### Setting the minimum direct gap of SbSBr (Pnma) by varying the biaxial strain in the (100) plane

We search for the biaxial strain in the (100) plane at which the minimum direct gap of SbSBr (Pnma) equals 1.76 eV within 0.01 eV, using PBE+D3(BJ) in Quantum ESPRESSO 7.5. Runs can only be done at -1.2, 0, +1.2 and +2.4 %. Nothing in between is available.

A first run at 0 % gives a value of 1.81 eV. Too high so far, and one run alone gives no direction. At -1.2 %, the second run yields 1.84 eV. The linear estimate from the last two runs puts the target near +2.0 %. We run at +2.4 %, the closest setting, and obtain 1.73 eV. A straight line through the two latest runs crosses the target at about +1.4 %. The run at +1.2 %, nearest to this, gives 1.77 eV. This meets the tolerance, which ends the search after four runs.